## Setting the density of Zn2Hg2Te3Se (Pm) through the choice of biaxial strain in the (001) plane

For Zn2Hg2Te3Se (Pm), the biaxial strain in the (001) plane giving a density of 6.94 g/cm³ within 0.02 g/cm³ is located with PET-OMAD-S calculations in UPET. Computations were restricted to -2, -1, 0, +1 and +2 %.

The calculation at −2 % comes first and gives 7.13 g/cm³. −1 % is chosen next because the value is too high and stretching a crystal usually lowers its density. It gives 7.04 g/cm³. A straight line through the last two runs reaches the target at about +0.1 %. The nearest available setting, 0 %, gives 6.95 g/cm³. This meets the target within tolerance, which ends the search.